The target was a maximum atomic spin moment of 3.2 μB, within 0.3 μB, among 9 crystals of space group P4/mmm. Each candidate was calculated separately with PBE+U in VASP 6.6.1. The volume per atom of each candidate was known from earlier calculations and is listed in the table below.

```
candidate	volume per atom (Å³)
Eu2In8Ni	25.23
Sr2GdMn3O8	12.92
Eu4Ga16Co3	18.69
Cs3FeCu2F9	17.31
MgNi7O8	9.44
K2NbVO6	12.47
Ca2ScFe3O8	12.06
Na3ZnFe2F9	13.80
KLaV2O7	13.60
```

In earlier results for crystals of space group P4/mmm, those with a larger volume per atom had mostly shown a larger maximum atomic spin moment. The candidates were selected on this basis.

The search started with KLaV2O7, for which the result was 0.0 μB. The value lay below the target. Eu4Ga16Co3, with a larger volume per atom of 18.69 Å³, was calculated next and gave 6.7 μB. A linear estimate through the last two results suggested a volume per atom near 16.03 Å³. The nearest remaining candidate, Cs3FeCu2F9 at 17.31 Å³, yielded 4.3 μB. The result exceeded the target, and Na3ZnFe2F9, whose volume per atom was 13.80 Å³, was chosen for its smaller volume per atom. It gave 3.8 μB. The search was stopped at this point. Judged by the results and by the rule behind the search, the crystal sought should have had a volume per atom from 13.60 Å³ to 13.80 Å³. None of the untried candidates lay within these bounds. The closest value recorded, 3.8 μB, belonged to Na3ZnFe2F9.